## SiSn (zinc blende): share of Sn replaced by Ge needed for a given longitudinal speed of sound

For SiSn (zinc blende), the question is which share of Sn replaced by Ge gives a longitudinal speed of sound of 6.31 km/s within 0.07 km/s. Each run is a PBEsol calculation in VASP 6.6.1. The entries for this crystal cover 0, 25, 50, 75 and 100 % and no other settings.

A first calculation at 75 % yields 5.87 km/s. Since the result falls short of the target and a single run cannot show the direction, 25 % is tried next. The result is 5.21 km/s.

The last step went the wrong way, so 100 %, on the other side, is next. It gives 6.32 km/s. This value is close enough to 6.31 km/s, so no further runs are needed. Total: three runs.